The task is to find an elastic constant C11 of 64.16 GPa, within 9.00 GPa, among 13 crystals that contain indium. Candidates are calculated one at a time using PBEsol in the unnamed plane-wave code.

For each candidate, the mean nearest-neighbour distance is known from earlier calculations and is shown below.

| candidate | structure | mean nearest-neighbour distance (Å) |
|---|---|---|
| GaIn4P5 | R3m | 2.49 |
| Ba2NbInO6 | P4/mmm | 2.17 |
| AlGaIn2S6 | R3 | 2.45 |
| GaInSb2 | P3m1 | 2.70 |
| Sc2GaInO6 | R3 | 2.02 |
| LaIn | CsCl type | 3.37 |
| In5SbAsP3 | R3m | 2.59 |
| Sc3GaInN5 | R3m | 2.21 |
| In3AgAs2Se2 | P-4m2 | 2.62 |
| AlIn4N5 | R3m | 2.07 |
| InCuSe2 | I-42d | 2.45 |
| SrMg2InGe | I4mm | 2.87 |
| ScInO3 | R-3c | 2.05 |

Candidates are chosen using a trend seen in earlier results for crystals that contain indium. Those with a larger mean nearest-neighbour distance mostly show a lower elastic constant C11.

We begin with SrMg2InGe, which gives 75.13 GPa.

Since the value is above the target, we turn to LaIn, with a larger mean nearest-neighbour distance of 3.37 Å. It returns 65.20 GPa.

With this, the crystal that was looked for is found.